Aim of this series: the strain along [1-100] under uniaxial stress giving Na2HfMoO6 (R3) a band gap of 1.81 eV within 0.01 eV, found from runs with PBEsol in VASP. Settings available for the runs: 0, +0.5, +1 and +1.5 %. Nothing in between could be run.

The series began at 0 %, with a result of 1.84 eV. The first run had used a setting at one end of the range, and its result was too high. Only settings on one side were left, so +1 % came next. It gave 1.78 eV. A linear estimate placed the target at about +0.50 %. The run was made at +0.5 % instead, as the nearest possible setting, and gave 1.81 eV. This result was close enough to the target of 1.81 eV, within the tolerance, and the search was finished.

Each run described above is listed here in the order it was done.

```
strain (%)  band gap (eV)
0                    1.84
1                    1.78
0.5                  1.81
```